The aim was to find the pressure at which the band gap of AlB3N4 (Imm2) reached 2.829 eV, within 0.020 eV. Calculations with r2SCAN+D4 in the unnamed plane-wave code were used. Runs were possible only at 0, 1.5, 3 and 4.5 GPa.

The search started at 0 GPa, which gave 3.088 eV. An initial value above the target, obtained at the limit of the range, left settings on only one side to try. Next was 1.5 GPa: 2.952 eV. From a straight line through the last two points, the target lay at about 2.9 GPa. A run at the nearest available setting, 3 GPa, returned 2.842 eV. The result fell inside the tolerance, so no further runs were made. The search took three runs.